Aim: find the biaxial strain in the (110) plane at which AlRu (CsCl type) has a density of 8.128 g/cm³, within 0.020 g/cm³. Calculations with LDA in VASP. Only the following settings are open for runs: -1.5, -0.75, 0, +0.75 and +1.5 %.

First run at 0 %: 8.218 g/cm³.

The value is too high. Stretching a crystal usually lowers its density, so the search moves to +0.75 %, which gives 8.140 g/cm³.

The target was 8.128 g/cm³, and this result is within tolerance. Done.